### Searching crystals that contain cadmium for a wanted transverse speed of sound

Our candidates are 10 crystals that contain cadmium. The goal is a transverse speed of sound of 2.04 km/s, within 0.05 km/s. Each calculation uses SevenNet-l3i5 in SevenNet and covers one crystal. The table below lists the volume per atom for every candidate, taken from earlier calculations.

\begin{tabular}{lr}
\hline
candidate & volume per atom (Å³) \\
\hline
Cd2Ru2O7 (Fd-3m) & 12.3 \\
Cd4PbS5 (C2/m) & 22.0 \\
Mn2AlInCd2Cu2 (P4mm) & 16.0 \\
Cd4SiSnO8 (F-43m) & 13.4 \\
MgCdO2 (P4/nmm) & 11.9 \\
CdSe (wurtzite) & 30.0 \\
CdS (zinc blende) & 26.2 \\
CdNi2Si (P6\_3/mmc) & 14.0 \\
SrCd2F6 (P-3m1) & 14.8 \\
CdAl2O4 (Imma) & 11.0 \\
\hline
\end{tabular}

To choose, we use what earlier results show for crystals that contain cadmium. Those with a larger volume per atom mostly have a lower transverse speed of sound.

We begin with CdSe and get 1.58 km/s.

The result is too low. We move to a smaller volume per atom and take CdS (26.2 Å³). It gives 1.83 km/s.

A linear estimate through the last two points gives a volume per atom of about 23.0 Å³. Among the remaining crystals, Cd4PbS5 is nearest (22.0 Å³). We get 2.07 km/s.

It meets the target within the tolerance. We have found our crystal.